# Finding the share of Sb replaced by As that gives Al5InSb6 (Pm) a target maximum zone-centre vibration frequency

We search for the share of Sb replaced by As that brings the maximum zone-centre vibration frequency of Al5InSb6 (Pm) to 368.8 cm⁻¹ within 2.0 cm⁻¹, using PET-MAD-S 1.6 in UPET. Runs are available at 16.7, 66.7, 83.3 and 100 % and at no other setting.

Our first run uses 100 % and returns 377.4 cm⁻¹. With the first run at an end setting already too high, the search continues in the one direction left open. It tries 83.3 % and obtains 368.0 cm⁻¹. With this the search reaches 368.8 cm⁻¹ within the tolerance and stops. Exactly 368.8 cm⁻¹ would follow, by interpolation between the runs, at about 84.7 %.